Using PET-MAD-S 1.6 calculations in UPET, one crystal at a time, we look among 11 crystals of four elements for a shear modulus of 35.2 GPa, within 3.0 GPa. The table below lists, for each candidate, the mean nearest-neighbour distance obtained in earlier calculations.

| candidate | mean nearest-neighbour distance (Å) |
|---|---|
| Si4GeSnC2 (Pm) | 1.965 |
| AlGaSbAs (I2_12_12_1) | 2.521 |
| Al5As2P2N (R3m) | 2.252 |
| GaCo2CuO4 (C2/m) | 1.907 |
| W2MoS3O6 (Cmmm) | 2.009 |
| Cs3Bi2AsF18 (P-3) | 2.066 |
| ScAl2GaN4 (Pm) | 1.917 |
| Al3InSb2P2 (Pmm2) | 2.499 |
| Sr2TlAsI2 (P-6m2) | 3.320 |
| Cu2AuAsSe4 (P-42m) | 2.428 |
| TaNb4C2N3 (Pm) | 2.236 |

For crystals of four elements, earlier results indicate that mean nearest-neighbour distance and shear modulus mostly run against each other. A larger mean nearest-neighbour distance tends to mean a smaller value of shear modulus, and we let this steer the search.

We start with W2MoS3O6, for which the calculation gives 76.8 GPa. We are above the target and therefore move to a larger mean nearest-neighbour distance. For Al5As2P2N, at 2.252 Å, we find 36.2 GPa. With this result the search ends, since the crystal matches the target of 35.2 GPa.